To find the biaxial strain in the (001) plane at which IrO2 (rutile) has a c-axis Drude plasma energy of 3.47 eV within 0.02 eV, runs at several settings are calculated with PBEsol in the unnamed plane-wave code. Calculations are available only at -2.4, -1.2, 0, +1.2 and +2.4 %.

Starting at -1.2 %, the result is 3.37 eV. The value is too low, and a single run does not tell which direction to take, so a second run follows at +1.2 %, giving 3.15 eV. The last two runs, joined by a straight line, point to about -2.3 %. The nearest setting on offer is -2.4 %. It gives 3.48 eV. With 3.48 eV at -2.4 %, the target is met. The search needed three runs.